## Finding the biaxial strain in the plane normal to [001] at which K3Sb (P6_3/mmc) has the desired shortest interatomic distance

Calculations with PBEsol, run in the unnamed plane-wave code, are used to find the biaxial strain in the plane normal to [001] that gives K3Sb (P6_3/mmc) a shortest interatomic distance of 3.450 Å within 0.005 Å. Runs may be made at -3, -2.25, -1.5, -0.75 and 0 %. No other settings are possible.

Starting at 0 %, the result is 3.473 Å.

It is known that stretching a crystal usually moves its atoms apart. With the current value too high, this points to -0.75 % as the next setting, which gives 3.447 Å.

This result, 3.447 Å at -0.75 %, meets the target of 3.450 Å. The search ends after two runs.